# Which share of N replaced by As brings AlIn2N3 (Cmc2_1) to the target lattice parameter b?

Using PBE in VASP, we look for the share of N replaced by As at which AlIn2N3 (Cmc2_1) has a lattice parameter b of 17.84 Å, give or take 0.20 Å. Calculations are only available at the following settings: 0, 33.3, 50, 83.3 and 100 %.

At 50 %, the first run gives 20.07 Å. This is above the target, and one point is not enough to show which way to move. A second run at 83.3 % gives 21.49 Å.

Since the last step made things worse, the next run is on the other side, at 0 %, and it gives 17.93 Å. With that, the result is within the tolerance and the search is done.